# Strain normal to the plane of GaIn4Sb2As3 (Cm) as a function of biaxial strain in the (010) plane

This search seeks the biaxial strain in the (010) plane at which the strain normal to the plane of GaIn4Sb2As3 (Cm) equals 0.8 % within 0.1 %, computed with PBEsol in VASP 6.6.1. Calculations are available only at -1.6, -0.8, +0.8 and +1.6 %.

Starting at +0.8 % gives −0.5 %. With the value too low, the next step follows from physics: a crystal that is stretched in a plane usually gets thinner across it. Hence −1.6 %, giving 1.2 %.

Linear estimation puts the target at about −1.04 %. The nearest setting available is −0.8 %, giving 0.6 %. The neighbouring settings −1.6 % and −0.8 % bracket the target of 0.8 %, but neither result is within tolerance. The closest is −0.8 %, with 0.6 %. Linear interpolation between the two reaches the target at about −1.07 %.